Finding the pressure at which Sr2TiSnO6 (P4/mmm) reaches a target volume per atom

Which pressure gives Sr2TiSnO6 (P4/mmm) a volume per atom of 12.799 Å³? We accept results within 0.030 Å³. The calculations use VASP with LAK. We can only run the calculation at 0, 2, 4 and 8 GPa. No other settings are available.

Our first calculation is at 0 GPa. It yields 12.938 Å³. With the value too high, and knowing that pressure lowers the volume per atom, we choose 4 GPa. This run gives 12.660 Å³. A linear estimate puts the target at about 2.0 GPa. We choose the nearest setting, 2 GPa. The run gives 12.795 Å³. That is within the tolerance, so the search stops here.